A search of crystals that contain bismuth by formation energy

There are 14 crystals that contain bismuth to choose from. The target is a formation energy of -1.1728 eV/atom, with a tolerance of 0.0400 eV/atom. The candidates are calculated one after another with PET-MAD-S 1.6+D3(BJ) in UPET.

The mean atomic mass is already known for every candidate. It is listed in the table below.

| candidate | mean atomic mass (u) |
|---|---|
| BiPTe2Se (R3m) | 115 |
| Bi3SbTe6 (Pm) | 151 |
| BiI3 (P-31m) | 147 |
| BiSbN2F2 (C2/c) | 66 |
| Sc2BiN3 (Immm) | 57 |
| CaBiS2F (P4/nmm) | 66 |
| GeSnBi4Se8 (Cm) | 119 |
| ZnBi2Se4 (R-3m) | 114 |
| GeBiTe3 (P-31m) | 133 |
| BiTeI (P6_3mc) | 154 |
| ZnHgBiI (P3m1) | 150 |
| Bi2TeSe2 (R-3m) | 141 |
| Bi4Se3SI4 (Pm) | 134 |
| Ca2Mg4Bi3P (Cm) | 84 |

Among crystals that contain bismuth, a higher mean atomic mass mostly goes with a higher formation energy. This is known from earlier results. It helps us choose the next candidate. I started with GeSnBi4Se8. The calculation gives -0.3903 eV/atom. Since the value is too high, the search moves to a lower mean atomic mass. The next candidate is BiSbN2F2, with 66 u. It gives -0.8554 eV/atom. This result is too high. So the next candidate should have a lower mean atomic mass. I chose Sc2BiN3, with a mean atomic mass of 57 u. It gives -1.1885 eV/atom. The target of -1.1728 eV/atom is met within the tolerance. The search over crystals took three runs.